**Setting the density of HfO2 (P4_2/nmc) by varying the pressure**

We search for the pressure at which the density of HfO2 (P4_2/nmc) equals 10.92 g/cm³ within 0.02 g/cm³, using r2SCAN in VASP 6.6.1. Runs can only be done at 0, 2.5, 5 and 7.5 GPa. Nothing in between is available.

Starting at 0 GPa, the calculation returns 10.66 g/cm³. The value so far is too low. Since pressure raises the density, the next run moves to 2.5 GPa, which gives 10.78 g/cm³. The linear estimate from the last two runs puts the target near 5.4 GPa. We run at 5 GPa, the closest setting, and obtain 10.91 g/cm³. This meets the tolerance, which ends the search after three runs.